Problem: at which biaxial strain in the (001) plane does the band gap of Sr2HfTiO6 (I4/m) reach 2.680 eV, within 0.010 eV? We answer this with PBEsol calculations in GPAW 26.7.0. Calculations are available only at the following settings: 0, +1.2, +2.4 and +3.6 %.

We begin at 0 % and obtain 2.747 eV. Our first choice was an extreme setting, and it produced a value that is too high. Only one side of the range is left to search. Running +1.2 % gives 2.673 eV. Since this result is within the tolerance of the target, no further run is needed. Between the runs, an interpolation puts exactly 2.680 eV at roughly +1.09 %.